The task is to find, among 15 crystals that contain caesium, a crystal with a band gap of 4.17 eV, to within 0.20 eV. Each candidate is calculated separately with AM05 in VASP. Before these calculations, each structure had been relaxed with r2SCAN. The mean atomic mass is already known for every candidate. It is listed below.

| candidate | structure | mean atomic mass (u) |
|---|---|---|
| Cs2SiCl3F3 | Fmm2 | 50.81 |
| Cs2AgSbBr6 | Fm-3m | 97.49 |
| CsSrCl3 | cubic perovskite | 65.38 |
| CsPH2O4 | P2_1/m | 28.74 |
| Cs2SiF6 | Fm-3m | 45.32 |
| CsAsH2O4 | P2_1/m | 34.23 |
| CsPbCl3 | cubic perovskite | 89.29 |
| CsCo2As2 | I4/mmm | 80.12 |
| CsLuBr2Cl2 | R3m | 89.76 |
| Cs3SrPb2Cl9 | P-3m1 | 81.32 |
| CsRbAg2F6 | I422 | 54.81 |
| Cs2AsPH4O8 | Pm | 31.48 |
| Cs4Si3Te3 | Fmm2 | 99.87 |
| Cs4Si3Se3 | Fmm2 | 85.28 |
| CsKNb2O6 | R3m | 45.38 |

A trend from earlier results guides the choice. Among crystals that contain caesium, those whose mean atomic mass is higher mostly have a band gap that is smaller. The first candidate is Cs2AsPH4O8, which gives 4.52 eV. The value is above the target. We therefore choose CsAsH2O4, which has a higher mean atomic mass of 34.23 u, and obtain 4.23 eV. We stop at CsAsH2O4. Its value of 4.23 eV meets the target of 4.17 eV, after two runs in total.